To determine the biaxial strain in the (001) plane at which B2AsN (P-4m2) attains a shear modulus of 175.93 GPa, within 1.00 GPa, a series of PBEsol calculations was carried out in Quantum ESPRESSO. Only the settings -2, -1, 0, +1 and +2 % can be examined, as the runs are restricted to these values.

A first run at 0 % produces 173.77 GPa. To learn how the value responds, a second run at -1 % follows the first, too low, result. It gives 178.78 GPa. Although the target of 175.93 GPa lies between the values obtained at the neighbouring settings -1 % and 0 %, neither value is within the tolerance, so the search found no setting. The nearest result, 173.77 GPa, belongs to 0 %, and interpolating along a straight line gives about -0.4 % as the point where the target would be reached.